## Band gap across crystals that contain tin: looking for a match to the target

We looked for a crystal among 11 crystals that contain tin whose band gap is 2.71 eV, within 0.10 eV, calculating one candidate at a time using rSCAN in VASP 6.6.1. Be aware that the structures were not relaxed with the same method. The relaxation was done earlier with PBE. Below are the candidates with their mean atomic mass, a property known in advance.

<table>
<tr><th>candidate</th><th>structure</th><th>mean atomic mass (u)</th></tr>
<tr><td>ZnFeNiSn</td><td>P4mm</td><td>75</td></tr>
<tr><td>InAu6Sn</td><td>P4/mmm</td><td>177</td></tr>
<tr><td>Si3Sn</td><td>Pmn2_1</td><td>51</td></tr>
<tr><td>CeNi4Sn</td><td>Cmmm</td><td>82</td></tr>
<tr><td>HfSi2SnO8</td><td>I-4m2</td><td>40</td></tr>
<tr><td>GeSn5N8</td><td>R-3m</td><td>56</td></tr>
<tr><td>SnC</td><td>R3m</td><td>65</td></tr>
<tr><td>Si4GeSnN8</td><td>R3m</td><td>30</td></tr>
<tr><td>GeSn3O8</td><td>Cmmm</td><td>46</td></tr>
<tr><td>Ni5PdSn2</td><td>Pmm2</td><td>80</td></tr>
<tr><td>Ba2TiSnO6</td><td>P4mm</td><td>54</td></tr>
</table>

Earlier results for crystals that contain tin show that those with a higher mean atomic mass mostly have a smaller band gap. This guides the choice of the next candidate.

The search begins with SnC, which gives 0.91 eV. Since the value is too low, the next candidate should have a lower mean atomic mass. That is Si4GeSnN8, at 30 u, and it yields 2.64 eV. So this is the crystal we were after, and no further candidates need checking.